**Identifying a candidate with the required density of states near the Fermi level among crystals that contain zirconium**

Which of 11 crystals that contain zirconium has a density of states near the Fermi level of 0.42 states/eV per atom, within 0.02 states/eV per atom? To answer this, candidates are calculated one after another using r2SCAN in the unnamed code.

The volume per atom of each candidate is known from earlier calculations and is listed below.

```
candidate	volume per atom (Å³)
Zr3Bi (P6_3/mmc)	23.0
ZrNbCN (R3m)	11.7
ZrAu2 (I4/mmm)	18.7
Zr2HfCN2 (I4/mmm)	12.2
ZrHfC2 (P-6m2)	12.7
ZrHfAsC (P4/mmm)	16.5
ZrMoGe2 (R-3m)	18.4
ZrAlNi2 (Heusler)	14.1
Zr2WN3 (P-3m1)	11.3
ZrHf3N4 (P-6m2)	11.7
ZrHfTa2Si2 (Fmm2)	17.2
```

The choice is guided by earlier results for crystals that contain zirconium, in which a larger volume per atom usually accompanies a higher density of states near the Fermi level. Starting with ZrMoGe2 gives a density of states near the Fermi level of 0.59 states/eV per atom. With the value above the target, a candidate with a smaller volume per atom is needed, and ZrHfAsC (16.5 Å³) gives 0.30 states/eV per atom. A straight line through the two most recent results gives an estimated volume per atom of 17.3 Å³ for the target. ZrHfTa2Si2, whose volume per atom of 17.2 Å³ is the nearest available, gives 0.51 states/eV per atom. No crystal meeting the requirement was identified. The results gathered so far, together with the selection rule, indicate a volume per atom in the range 16.5 Å³ to 17.2 Å³. There is no untried candidate in that range. Of the crystals examined, ZrHfTa2Si2 came nearest, at 0.51 states/eV per atom.